Search over biaxial strain in the (001) plane for a wanted density of TiWO4 (P-42_1m)

At which biaxial strain in the (001) plane does the density of TiWO4 (P-42_1m) reach 7.33 g/cm³ within 0.02 g/cm³? Determined by calculations with PBEsol in VASP. The available settings are limited to 0, +1.5, +3 and +4.5 %.

At 0 % the value is 7.56 g/cm³.

The value so far is too high. Since stretching a crystal usually lowers its density, the next setting is +1.5 %, which gives 7.45 g/cm³.

By a straight line through the last two runs, the target lies at about +3.1 %. Run at +3 %, the nearest available: 7.32 g/cm³.

That matches 7.33 g/cm³ within tolerance, and the search stops here, after three runs.